The task is to find the biaxial strain in the (0001) plane at which ZrHfAl4C5 (R3m) has a volume per atom of 11.707 Å³, within 0.030 Å³, using r2SCAN calculations in VASP. Not every setting is open to calculation. Runs can be carried out at -3, -2, -1 and 0 % only.

At 0 %, the starting point, the result is 11.883 Å³.

It is well established that stretching a crystal usually gives it more volume. Given that the current value is too high, −2 % is the natural next choice, and it yields 11.504 Å³.

A straight line through the last two runs reaches the target at about −0.9 %. The nearest available setting is −1 %, which gives 11.691 Å³.

Close enough: the search is complete.

All the runs mentioned so far appear in the table below, listed in the order in which they were made.

| strain (%) | volume per atom (Å³) |
|---|---|
| 0 | 11.883 |
| −2 | 11.504 |
| −1 | 11.691 |